Required strain along [0001] under uniaxial stress for a given mean nearest-neighbour distance of ZrZnP (P-62m)

The question is at which strain along [0001] under uniaxial stress the mean nearest-neighbour distance of ZrZnP (P-62m) reaches 2.5332 Å, within 0.0008 Å. I answer it with PBEsol calculations in SIESTA 5.4.2. Only the following settings can be run: -1.2, 0, +1.2 and +2.4 %.

Starting point: +1.2 %, with a result of 2.5219 Å.

Too low. A single run gives no direction, so I added a run at -1.2 % and got 2.5327 Å.

This value is acceptable, and I stopped the search.